Finding the strain along [010] under uniaxial stress that gives InCl (Cmcm) a chosen band gap

This section searches for the strain along [010] under uniaxial stress that gives InCl (Cmcm) a band gap of 0.946 eV, within 0.006 eV, using r2SCAN in GPAW. The geometries used here come from an earlier relaxation with PBEsol. The available settings are -2.4, -1.2, 0, +1.2 and +2.4 %. Calculations at any other setting cannot be requested.

We start at 0 % and obtain 0.976 eV.

This is above the target, and one run does not show which way to go, so a second run is made at −1.2 %. It gives 0.949 eV.

With that, the target is reached within the tolerance and the workflow stops.